## Search among films with (010) faces for a target maximum atomic spin moment

Among 10 films with (010) faces, a crystal is sought whose maximum atomic spin moment is 2.096 μB, within 0.100 μB. Each candidate is calculated in turn with r2SCAN, using the unnamed code. Before these calculations, the structures were relaxed with PBEsol, which is not the method used here.

The density of states near the Fermi level of every candidate is known from previous calculations and is tabulated as follows.

| candidate | crystal structure | film | DOS within 0.2 eV of the Fermi level (states/eV per atom) |
|---|---|---|---|
| MnCoP(010) | Pnma | 3.4 Å | 0.725 |
| TaCrN2(010) | Cm | 6.2 Å | 0.475 |
| Al6CoNiRu4(010) | Cmmm | 6.2 Å | 0.532 |
| ZrVSe4(010) | Pc | 12.6 Å | 0.389 |
| Ti2Ru2SeO7(010) | – | 13 Å, Se at the surface | 0.383 |
| Mn2CrFeAs4(010) | – | 12 Å, Fe at the surface | 0.567 |
| VWMo3C5(010) | – | 14 Å, V at the surface | 0.226 |
| Fe2Ni(010) | Immm | 6.8 Å | 0.787 |
| TaWMo3C5(010) | – | 14 Å, Ta at the surface | 0.215 |
| MnW(010) | Cmm2 | 4.2 Å | 0.995 |

Among films with (010) faces, a higher density of states near the Fermi level has in earlier results mostly gone with a larger maximum atomic spin moment. The search makes use of this.

1. The calculation for ZrVSe4(010), the first candidate, gives a maximum atomic spin moment of 1.649 μB.
2. This is too low, so a crystal with a higher density of states near the Fermi level is taken next: TaCrN2(010), whose density of states near the Fermi level is 0.475 states/eV per atom. It gives 2.086 μB.

With the target at 2.096 μB, this result is close enough, and the search concludes with this crystal.